# Setting the biaxial strain in its plane to obtain a target minimum direct gap for ZrHfSeS3O2 (single layer)

Our question concerns ZrHfSeS3O2 (single layer): what biaxial strain in its plane brings its minimum direct gap to 1.462 eV, give or take 0.020 eV? To find out, we run PBE calculations in VASP 6.6.1. The set of possible settings is fixed: runs can be made at -2, -1, 0, +1 and +2 %, but not at any other value.

The first calculation, at 0 %, yields 1.388 eV. That is below the target, but one point is not enough to know in which direction to move. A second run at -1 % gives 1.262 eV.

A linear estimate from the last two runs puts the target at roughly +0.6 %. The nearest setting available is +1 %, which gives 1.504 eV. At this point the search stops without success: the settings 0 % and +1 % are adjacent, their results bracket the target of 1.462 eV, and both lie outside the tolerance. The nearest result belongs to +1 % and is 1.504 eV. A straight line through the two points crosses the target near +0.6 %.